# Screening crystals that contain silicon for a particular mean nearest-neighbour distance

Here, 9 crystals that contain silicon are candidates for a mean nearest-neighbour distance of 2.2861 Å, with a tolerance of 0.0300 Å. Their mean nearest-neighbour distances are calculated singly with PBEsol, run in VASP, until one fits. For each candidate, the mean atomic mass is available in advance, as shown here.

| candidate | structure | mean atomic mass (u) |
|---|---|---|
| Ni3PtSiSn | P3m1 | 86.3 |
| Ti2PdPtSi4 | Pm | 63.7 |
| W3Si4Ge2 | Cm | 89.9 |
| NaAlSi2O6 | C2/c | 20.2 |
| TaNb3Si3Ge | Pm | 77.1 |
| CsKSiF6 | F-43m | 34.9 |
| Fe3RuSi4 | R3 | 47.6 |
| Si2Ge11Sn3 | Pm | 75.7 |
| HfSi5SnC5 | P3m1 | 41.5 |

Among crystals that contain silicon, previous calculations indicate that a higher mean atomic mass usually goes with a larger mean nearest-neighbour distance. This trend informs which candidate to examine next.

The first calculation, for Ni3PtSiSn, yields 2.4185 Å. The last result lies above the target, which points to a crystal with a lower mean atomic mass. Si2Ge11Sn3, at 75.7 u, produces 2.4673 Å. Despite its mean atomic mass, Si2Ge11Sn3 leaves the value further from the target than before. The guide is imperfect, and the search goes on from here. Since the value is too high, the next candidate should have a lower mean atomic mass. Ti2PdPtSi4, with 63.7 u, gives 2.4572 Å. With the value above the target, Fe3RuSi4 is chosen for its lower mean atomic mass of 47.6 u. Its result is 2.2862 Å. This crystal fulfils the requirement, and no further candidates need to be examined.